The maximum zone-centre phonon frequency without LO shift was to come to 837 cm⁻¹, within 20 cm⁻¹, for one of 12 crystals of space group Cm. The candidates were calculated singly with GFN1-xTB in tblite. Values of the bulk modulus from earlier calculations are given below for all candidates.

| candidate | bulk modulus (GPa) |
|---|---|
| Al4In4P7N | 68.16 |
| Al3AsP2 | 69.43 |
| Al7As3P4 | 69.13 |
| Si9Ge5 | 79.37 |
| Si2Ge3Sn5 | 67.49 |
| Ge13Sn | 69.07 |
| Al5GaAs3P3 | 67.30 |
| Si4SnC5 | 194.93 |
| In6As5P | 55.07 |
| Al2GaIn2P5 | 70.96 |
| In6SbAsP4 | 61.63 |
| HfSi4C5 | 175.90 |

Previous results for crystals of space group Cm indicated that the maximum zone-centre phonon frequency without LO shift mostly rose with the bulk modulus, those with a higher bulk modulus having a higher maximum zone-centre phonon frequency without LO shift. The search followed this.

The first candidate was In6As5P, with a maximum zone-centre phonon frequency without LO shift of 326 cm⁻¹. The value was below the target. A higher bulk modulus was needed, and HfSi4C5, at 175.90 GPa, gave 818 cm⁻¹. This was the crystal that was sought, and the search stopped after two runs.